At what strain along [001] under uniaxial stress is the mean nearest-neighbour distance of Cu3Au (Cu3Au type) 2.6356 Å, to within 0.0008 Å? We find out with PBE+D3(BJ) calculations in GPAW 26.7.0. Runs are possible only at 0, +0.5, +1 and +1.5 %.

A run at +1.5 % opens the search with 2.6251 Å. The first run uses the setting at one end of the range and gives a value that is too low. Only settings on one side remain, so +0.5 % comes next. It gives 2.6354 Å. This meets the target of 2.6356 Å within the tolerance, and the search stops.